Adjustment of share of Ag replaced by Cu to obtain a given lattice parameter a in CoAg (WC type)

The aim is to find the share of Ag replaced by Cu for which CoAg (WC type) has a lattice parameter a of 2.605 Å, to within 0.010 Å. Calculations with LDA, carried out in VASP 6.6.1, serve this purpose. Results can be obtained at 0, 25, 50, 75 and 100 %, and at no other settings.

A first calculation is carried out at 100 % and returns 2.425 Å. Because the initial run employed an extreme setting and its result fell short of the target, the search can continue in one direction only. The setting 50 % is taken next and yields 2.548 Å. A straight line fitted to the last two values meets the target at approximately 27 %. The run at 25 %, the setting closest to this estimate, returns 2.599 Å. This agrees with the target within the tolerance, so no further calculation is required.

The runs described above are listed in the following table in the order in which they were carried out.

```
share replaced (%),a (Å)
100,2.425
50,2.548
25,2.599
```